The task is to find the share of Cl replaced by Te that puts the gap between filled and empty levels of BeCl2 (Ibam) at 1.67 eV, with a tolerance of 0.01 eV. We calculate with HSE06@PBE, using GPAW. Before these calculations, the structures had been relaxed with r2SCAN+D3(BJ). The available settings are 0, 5, 12.5 and 25 %. There are no runs at any other setting.

Starting point: 0 %, which gives 7.86 eV.
We started at one end of the settings and landed too high. So the search continues on the only side left, with 5 %, giving 1.93 eV.
That moved toward the target without reaching it. The next run, further on at 12.5 %, gives 1.67 eV.
That is close enough to 1.67 eV, within the tolerance, so the search ends after three runs.